Finding a crystal with a wanted band gap among crystals of space group P2_1

The question here is which of 14 crystals of space group P2_1 has a band gap of 4.489 eV, within 0.200 eV. We calculate the band gap one candidate at a time, with LAK in VASP. We started from structures that had been relaxed with PBEsol.

To guide the choice, here is the known mean atomic mass of each candidate.

```
candidate  mean atomic mass (u)
Al2CoCu                    44.1
CrWO6                      41.5
Na3PSe2S2                  40.3
ZrHfO4                     55.6
SiGeN2O                    28.9
ScTaO4                     48.3
SnSiO4                     35.1
Al2CoPt                    77.0
IrRuSi2                    87.4
NiRuSi2                    54.0
InFe2P                     64.4
Ge5Sn                      80.3
MnAlFeAs                   53.2
TiGeO4                     30.7
```

The search draws on a trend seen in earlier results for crystals of space group P2_1: a higher mean atomic mass mostly comes with a smaller band gap.

Our first calculation is for MnAlFeAs, with a result of 0.000 eV. We need to go up, so we try SiGeN2O, whose mean atomic mass of 28.9 u is lower. The calculation gives 4.609 eV. Since the value is within the tolerance, this is the crystal the search was meant to find.